Among 10 crystals of space group Pm-3m, we seek one whose volume per atom equals 18.60 Å³ within 1.00 Å³, evaluating the candidates one after another with PBE in the unnamed plane-wave code.

The mean atomic mass is already known for every candidate and is listed in the table below.

```
candidate  mean atomic mass (u)
ZrSi6                        37
Ge4As                        73
Al3BiO                       61
Ge3Se4                       76
HfAu3Sb                     178
I                           127
Rb2Ag3                       99
LuAuC6                       56
Pt3Ge5                      119
Ti3WN4                       48
```

The choice of candidates was guided by earlier results for crystals of space group Pm-3m, in which a higher mean atomic mass mostly came with a larger volume per atom.

1. Starting with Ti3WN4, the calculated volume per atom is 9.72 Å³.
2. With the result too low, the search moves to Ge3Se4, whose mean atomic mass of 76 u is higher, and obtains 25.18 Å³.
3. Following a linear estimate of about 64 u for the mean atomic mass, we choose Al3BiO, the closest remaining candidate at 61 u, and obtain 18.30 Å³.

This crystal therefore meets the target of 18.60 Å³, which completes the search after three runs.